**Finding the strain along [010] under uniaxial stress that gives Al3GaIn2P6 (Cm) a set transverse strain**

At which strain along [010] under uniaxial stress does Al3GaIn2P6 (Cm) reach a transverse strain of -0.53 %, within 0.05 %? PET-OMat-S calculations in UPET answer this. Runs are possible only at -2, -1, +1 and +2 %.

At -1 %: 0.25 %.

The value is too high. Since a crystal that is stretched in one direction usually shrinks across it, the next setting is +2 %, which gives -0.51 %.

The result is close enough to -0.53 %, so the search is complete after two runs.